## Finding the biaxial strain in the (010) plane that gives Y2TaNbO8 (C2) a target mean nearest-neighbour distance

We look for the biaxial strain in the (010) plane at which Y2TaNbO8 (C2) has a mean nearest-neighbour distance of 1.979 Å, within 0.001 Å, and run PBE calculations in GPAW to find it. Runs exist only at the following settings: 0, +0.75, +1.5 and +2.25 %.

At +1.5 %, the first calculation yields 1.974 Å. The value so far is too low. Since stretching a crystal usually moves its atoms apart, the search moves to +2.25 %, which gives 1.979 Å. The result is close enough to the target, and no further run is needed.